Which of 11 crystals that contain hydrogen has a density of 3.6 g/cm³, within 0.2 g/cm³? The density is calculated for one candidate at a time with MACE-MPA-0 in MACE 0.3.16.

For all candidates, the mean atomic mass is available in advance, as follows.

```json
[
  {"candidate": "LiHS", "structure": "Pmc2_1", "mean atomic mass (u)": 13.3},
  {"candidate": "MgCuSn2H6", "structure": "Amm2", "mean atomic mass (u)": 33.1},
  {"candidate": "LaYH2O2", "structure": "P4/nmm", "mean atomic mass (u)": 43.6},
  {"candidate": "SrGaGeH", "structure": "P3m1", "mean atomic mass (u)": 57.7},
  {"candidate": "YHF", "structure": "half-Heusler", "mean atomic mass (u)": 36.3},
  {"candidate": "KNaHCl", "structure": "I-4m2", "mean atomic mass (u)": 24.6},
  {"candidate": "PdH", "structure": "rock salt", "mean atomic mass (u)": 53.7},
  {"candidate": "NbH2", "structure": "fluorite", "mean atomic mass (u)": 31.6},
  {"candidate": "ZnH2SeO5", "structure": "C2/c", "mean atomic mass (u)": 25.2},
  {"candidate": "TiH", "structure": "P4_2/mmc", "mean atomic mass (u)": 24.4},
  {"candidate": "Na3NbH6O7", "structure": "R3", "mean atomic mass (u)": 16.5}
]
```

Among crystals that contain hydrogen, a higher mean atomic mass has in earlier results mostly gone together with a higher density. The search makes use of this tendency.

The search starts with LiHS, and the result is 1.4 g/cm³.

The last value being too low, ZnH2SeO5 follows, with a higher mean atomic mass of 25.2 u. It returns 3.6 g/cm³.

This candidate satisfies the target within the tolerance, which completes the search after two runs.